## Finding the biaxial strain in the (001) plane that gives CdSn2O5 (Cmcm) a chosen volume per atom

The question here is at which biaxial strain in the (001) plane the volume per atom of CdSn2O5 (Cmcm) comes to 14.413 Å³, to within 0.030 Å³. Calculations with PBE in Quantum ESPRESSO 7.5 are used to find it. Keep in mind that runs are possible at -4.5, -3, -1.5 and 0 % and at no other settings.

We begin at -4.5 %, which gives 13.965 Å³.

We know that stretching a crystal usually gives it more volume. With the current value too low, this points to -3 % as the next setting, and the run there gives 14.181 Å³.

Fitting a straight line to the last two points, we expect the target at roughly -1.4 %. The closest available choice, -1.5 %, yields 14.403 Å³.

With this, the target of 14.413 Å³ is met within the tolerance, and we stop.